# A crystal with the wanted transverse speed of sound among crystals that contain aluminium

I looked for a transverse speed of sound of 4.3 km/s, within 0.1 km/s, among 12 crystals that contain aluminium. Each candidate was calculated in turn, using PET-OMAD-S in UPET.

The mean atomic mass is already known for every candidate. Here it is:

| candidate | mean atomic mass (u) |
|---|---|
| Sc2AlGaB2N6 (Cm) | 24 |
| Al4AsP3 (P-43m) | 34 |
| Al2CoCu (Heusler) | 44 |
| ScAlN2 (R3m) | 25 |
| YAl2In2N5 (I-4m2) | 44 |
| HfNbAlN3 (P-3m1) | 57 |
| Al2In3Sb3N2 (Imm2) | 79 |
| ZrTa3Al2C2 (P3m1) | 89 |
| Al4GaIn5Sb8As2 (C2) | 94 |
| Al6P5N (P31m) | 28 |
| AlCuAg (R3m) | 66 |
| Zr2Al3Ga3 (I-4m2) | 59 |

I chose by mean atomic mass. In earlier results for crystals that contain aluminium, crystals with a higher mean atomic mass mostly have a lower transverse speed of sound. First up was Al2In3Sb3N2. The result was 1.7 km/s. The result was below the target. So I went to a lower mean atomic mass and chose Sc2AlGaB2N6 (24 u). That gave 4.3 km/s. That matches 4.3 km/s within the tolerance. This is the one. It took two runs.